In this exercise, the minimum optical phonon frequency of 10 crystals of space group P3m1 that contain sulfur is calculated candidate by candidate with MACE-MPA-0 in MACE 0.3.16, until one is found at 17 cm⁻¹ within 1 cm⁻¹. Earlier work has established the mean nearest-neighbour distance of all candidates. The values are as follows.

| candidate | mean nearest-neighbour distance (Å) |
|---|---|
| Cd2Hg2TeS3 | 2.628 |
| Cd3Hg3SeS5 | 2.595 |
| Zn5Hg3S8 | 2.395 |
| Hg4Te2SeS | 2.740 |
| Zn5CdTeS5 | 2.407 |
| MgZn5TeS5 | 2.398 |
| Cd6TeSe4S | 2.687 |
| Zn3SiS | 2.343 |
| Zn2Cd2TeS3 | 2.471 |
| MgZn3S4 | 2.369 |

The choice is guided by a tendency seen in earlier results for crystals of space group P3m1 that contain sulfur: a larger mean nearest-neighbour distance mostly goes with a lower minimum optical phonon frequency.

For Zn5Hg3S8, the first candidate, the minimum optical phonon frequency is found to be 21 cm⁻¹. Too high a value calls for a larger mean nearest-neighbour distance. The next candidate is Zn2Cd2TeS3, at 2.471 Å, and it yields 26 cm⁻¹. Contrary to the guide, the value for Zn2Cd2TeS3 departs from the target. The mean nearest-neighbour distance does not account for everything, and the search is continued. As the result is too high, we proceed to Cd3Hg3SeS5, whose mean nearest-neighbour distance of 2.595 Å is larger. The calculation gives 17 cm⁻¹. This crystal is therefore the one sought, and the search ends here.